### The basal-plane phonon-limited resistivity at 300 K of crystals that contain silicon and the search for a target value

Among 11 crystals that contain silicon, we looked for a basal-plane phonon-limited resistivity at 300 K of 37.2 μΩ cm, within 1.0 μΩ cm. The basal-plane phonon-limited resistivity at 300 K was computed with PBEsol in the unnamed plane-wave code for one candidate at a time.

For each candidate, the Drude plasma energy is known from earlier calculations, as shown in the following table.

| candidate | structure | Drude plasma energy (eV) |
|---|---|---|
| W2SiC | P-6m2 | 4.22 |
| Ru3WSi2 | P4/mmm | 5.57 |
| CaNi2Si2 | I4/mmm | 5.45 |
| TaSiP | P4/nmm | 2.67 |
| WSiGe | P4/nmm | 2.78 |
| YNi2Si2 | I4/mmm | 5.02 |
| BaZnSi | P6_3/mmc | 2.29 |
| Pt2SiGe | P4mm | 4.57 |
| Mo2Si3Ge | P4mm | 2.31 |
| LaNi2Si2 | I4/mmm | 4.58 |
| CoNiSi4 | P4/mmm | 5.62 |

The choice of candidates followed a trend from earlier results for crystals that contain silicon. In these, the basal-plane phonon-limited resistivity at 300 K mostly falls as the Drude plasma energy rises. CaNi2Si2 was calculated first. It gives 13.2 μΩ cm. To raise the result, we chose WSiGe, whose Drude plasma energy is lower (2.78 eV). This gives 20.1 μΩ cm. The result falls short of the target. BaZnSi, with its lower Drude plasma energy of 2.29 eV, gives 54.2 μΩ cm. A straight line through the last two results points to a Drude plasma energy near 2.53 eV. The nearest candidate left is TaSiP (2.67 eV), and it gives 37.9 μΩ cm. Its value matches 37.2 μΩ cm within the tolerance, so this crystal is the one we looked for.